Which of 10 films with (010) faces reaches an ionisation energy of 7.3 eV, within 0.1 eV? We compute candidates one by one using PBEsol in VASP.

The band gaps of the candidates come from earlier calculations and are listed below.

| candidate | crystal structure | film | band gap (eV) |
|---|---|---|---|
| Ga3InAs4(010) | Cm | 4.1 Å | 1.718 |
| AlGaIn3P5(010) | Cm | 6.0 Å | 0.532 |
| Na2CdSnSe4(010) | C2/m | 6.0 Å | 0.677 |
| Al3Ga2As2P3(010) | Cm | 7.8 Å | 1.120 |
| Al3SbPN(010) | Cm | 3.6 Å | 1.696 |
| KLaC2O6(010) | Cm | 7.8 Å | 4.178 |
| Si7C(010) | Cm | 3.6 Å | 0.689 |
| CaCdS2O8(010) | Amm2 | 3.5 Å | 3.200 |
| Si3Ge(010) | Pmc2_1 | 20.1 Å, H-capped | 0.449 |
| Si2SnN4(010) | P2_1/m | 6.1 Å | 0.761 |

Within films with (010) faces, earlier results show that a larger band gap mostly means a higher ionisation energy. The search relies on this rule for these crystals only.

We begin the search at Al3Ga2As2P3(010), which yields 5.4 eV. Below target, so a larger band gap is next: CaCdS2O8(010) (3.200 eV) gives 7.3 eV. This is the crystal we want, and the search ends.